Selecting from films that contain tellurium a crystal with a required ionisation energy

Out of 10 films that contain tellurium, I looked for one with an ionisation energy of 4.92 eV, within 0.03 eV. Each candidate was calculated in turn using LDA in CP2K 2026.2. Before these calculations, the structures were relaxed using a different method, PBE.

The table below lists the band gap of each candidate, taken from earlier calculations.

\begin{tabular}{lrrr}
\hline
candidate & crystal structure & film & band gap (eV) \\
\hline
BiSbTe2S(010) & C2/m & 8.4 Å & 0.830 \\
ZrGeTe4(110) & Cmc2\_1 & 11.5 Å & 0.434 \\
ZnCd2Hg2Te5(11-20) & R3m & 4.6 Å & 1.778 \\
Ge2Sb2Te5(010) & Cm & 6.1 Å & 0.706 \\
Cd5Te3Se2(010) & Cm & 6.9 Å & 1.396 \\
BiSb3Te4Se2(010) & Cm & 4.2 Å & 1.484 \\
MgZnTe2(110) & Pmc2\_1 & 7.8 Å & 2.017 \\
ZnHg4Te5(100) & I-4m2 & 9.3 Å & 0.744 \\
Na2Bi2TeS3(010) & Cm & 6.3 Å & 0.360 \\
Cd2SnTe3(100) & I4/mmm & 4.4 Å & 0.963 \\
\hline
\end{tabular}

For films that contain tellurium, earlier results suggest that a larger band gap usually goes with a higher ionisation energy. This trend helped to decide which candidate to try next.

The first candidate is BiSbTe2S(010), and its ionisation energy comes out as 5.12 eV. Since the result is too high, I moved to Na2Bi2TeS3(010), whose band gap is smaller at 0.360 eV, and this gives 4.76 eV. The last two results give a linear estimate of about 0.569 eV for the band gap. Among those left, ZrGeTe4(110) comes nearest at 0.434 eV, and its result is 4.94 eV. This is within the tolerance, so this crystal is the one that was being looked for.